Goal: among 11 crystals that contain tantalum, one with a density of 11.3 g/cm³, within 0.3 g/cm³. I run revTPSS in VASP 6.6.1 on the candidates one after the other.

The table below gives the mean atomic mass of each candidate, which I already had.

\begin{tabular}{lr}
\hline
candidate & mean atomic mass (u) \\
\hline
TiTaNbN3 (P-6m2) & 60.62 \\
TaWN2 (P4/mmm) & 98.20 \\
K2TaBiO6 (P4/mmm) & 56.41 \\
TaNi3Si3Ge (Pm) & 64.24 \\
TaMoC2 (P-3m1) & 75.23 \\
TiTaNbAl9 (Fmm2) & 47.05 \\
Ti2Ta3C5 (C2/m) & 69.86 \\
TaAgO3 (R-3c) & 67.36 \\
Ti2TaSi2 (P4/mbm) & 66.57 \\
Na2TaNbO6 (Fm-3m) & 41.58 \\
TiTaAl9Ni (Fmm2) & 44.20 \\
\hline
\end{tabular}

From what I have seen before for crystals that contain tantalum, the mean atomic mass and the density tend to rise together. I pick candidates on that basis.

For TaWN2, the first candidate, the result is 15.6 g/cm³. To bring the value down I chose TaMoC2, whose mean atomic mass of 75.23 u is lower. Its result is 11.4 g/cm³. This is within tolerance, so the search ends here after two runs.